Finding the strain along [010] under uniaxial stress that gives CuAuSn2 (Imm2) a chosen volume per atom

For CuAuSn2 (Imm2), we look for the strain along [010] under uniaxial stress at which the volume per atom equals 21.584 Å³ within 0.006 Å³. Each run uses MACE-MPA-0 in MACE. The setting must come from the list -1.5, -1, -0.5 and 0 %, as these are the only values at which a run is possible.

The search opens with a run at 0 %. It yields 21.707 Å³. So far the value is too high. Given that stretching a crystal usually gives it more volume, the search turns to -0.5 %, where the calculation yields 21.667 Å³. A straight line through the last two runs reaches the target at about -1.54 %. The nearest available setting is -1.5 %, and it gives 21.585 Å³. The result is close enough to the target of 21.584 Å³, so no further run is needed.